# The biaxial strain in the (001) plane at which WSeS (Pm) attains a given volume per atom

The task is to find the biaxial strain in the (001) plane that brings the volume per atom of WSeS (Pm) to 17.910 Å³, within 0.050 Å³, with PBE+D3(BJ) calculations in VASP. Calculations are available only at -3.6, -2.4, -1.2 and 0 %.

At -1.2 %, the first run yields 18.297 Å³. The value so far is too high. Since stretching a crystal usually gives it more volume, the next setting is -2.4 %, which gives 17.937 Å³. With this value inside the tolerance, no further runs are needed.